## Matching a prescribed band gap within crystals of space group I-4m2

Calculations with PBE in ABINIT 10.8.3, carried out for one candidate at a time, are used to find which of 13 crystals of space group I-4m2 has a band gap of 1.21 eV within 0.06 eV. The calculations start from structures that had already been relaxed with PBEsol. The mean atomic mass of each candidate is already known and is listed below.

```
candidate	mean atomic mass (u)
Zn5SeS4	53
SiPb	118
AlGa2Sb3	89
Sc2AlInN4	36
Al2GaAsP2	43
Zn2HgTe3	119
Si9Sn	37
Hf2Ti2CN	80
ZrTiSe4	76
Al3SbAs2	59
Hf4CN	123
GaIn2As3	87
GaIn2AsP2	73
```

Earlier results for crystals of space group I-4m2 show that those with a higher mean atomic mass mostly have a smaller band gap. This trend guides the choice of candidates. The first candidate is AlGa2Sb3, with a band gap of 0.41 eV. This is too low, so a crystal with a lower mean atomic mass is taken next: Zn5SeS4, whose mean atomic mass is 53 u. It gives 1.93 eV. Joining the two latest results by a straight line gives a mean atomic mass of roughly 70 u for the target. Among those left, GaIn2AsP2 (73 u) is nearest, and its result is 0.45 eV. A straight line through the last two results places the target at a mean atomic mass of about 63 u. Of the remaining candidates, Al3SbAs2 comes closest (59 u) and gives 1.17 eV. The target of 1.21 eV is reached by Al3SbAs2, with 1.17 eV, after four runs.